One candidate at a time, PBE+D3 runs in CP2K look for a crystal among 10 crystals of space group P4/mmm that contain iodine with a formation energy of -1.36 eV/atom, within 0.04 eV/atom.

Earlier calculations already provide the mean nearest-neighbour distances of the candidates, shown here:

```
candidate   mean nearest-neighbour distance (Å)
MgCuPI                                   2.7415
K2IBr                                    3.6118
Cs3HI2                                   3.5431
Li4PbSe2I2                               2.6750
NaLaPI                                   3.0031
CaLi4Se2I2                               2.6359
Na3HI2                                   2.7498
Rb2IBr                                   3.7443
Cs2IBr                                   3.9136
K3HI2                                    3.1355
```

Among crystals of space group P4/mmm that contain iodine, those whose mean nearest-neighbour distance is larger have mostly shown a lower formation energy in earlier results. The search uses this as a guide.

Li4PbSe2I2 comes first. Its formation energy is -1.10 eV/atom. To come down, the next choice is NaLaPI, whose mean nearest-neighbour distance of 3.0031 Å is larger. It gives -1.38 eV/atom. That matches the target of -1.36 eV/atom, so this is the crystal sought, found after two runs.